# The density of AlBSbN (Pmm2) as a function of pressure: locating the target

The question for AlBSbN (Pmm2) is at which pressure its density reaches 5.23 g/cm³, within 0.03 g/cm³. We are answering it with PET-MAD-S 1.6 calculations in UPET. Runs are only possible at 0, 3, 6, 9 and 12 GPa.

The first run, at 9 GPa, gives 5.37 g/cm³. Our current value is too high, and pressure raises the density. That tells us which side to search, so the next setting was 6 GPa, giving 5.23 g/cm³. That result falls inside the tolerance, which completes the search.